**Finding the share of Rh replaced by Co that gives Rh (fcc) a target volume per atom**

Goal: a volume per atom of 11.23 Å³ (tolerance 0.20 Å³) for Rh (fcc), by adjusting the share of Rh replaced by Co. Method: PBEsol in VASP 6.6.1. I can only run calculations at the following settings: 0, 25, 50, 75 and 100 %.

I started at 100 % and obtained 10.37 Å³. Because the first result was too low at the extreme setting, only one side of the range is left to search. I took 50 % next and obtained 11.97 Å³.

The linear estimate from the two latest runs is 73 %. Taking the nearest setting, 75 %, I obtained 11.33 Å³. At 75 % I obtained 11.33 Å³, which meets the target. In total I needed three runs.